The biaxial strain in its plane at which Si2AsP (single layer) reaches a target minimum direct gap

Target: a minimum direct gap of 1.829 eV for Si2AsP (single layer), within 0.007 eV, reached by adjusting the biaxial strain in its plane. Method: AM05, in SIESTA 5.4.2. Structural relaxation was not part of these runs. It had been done before, with PBE. Calculations are available only at the following settings: -2, -1, 0, +1 and +2 %.

Run 1 is made at 0 %. It gives 1.812 eV. A second run at +1 % is needed, as the value is too low and one point alone cannot show which way to go. It yields 1.738 eV.

Since the step led away from the target, the direction is reversed and −1 % is tried. It yields 1.849 eV. No available setting meets the target. The neighbouring settings −1 % and 0 % give results on either side of 1.829 eV, yet both fall outside the tolerance. Of the two, 0 % comes closest at 1.812 eV, and linear interpolation places the target at about −0.5 %.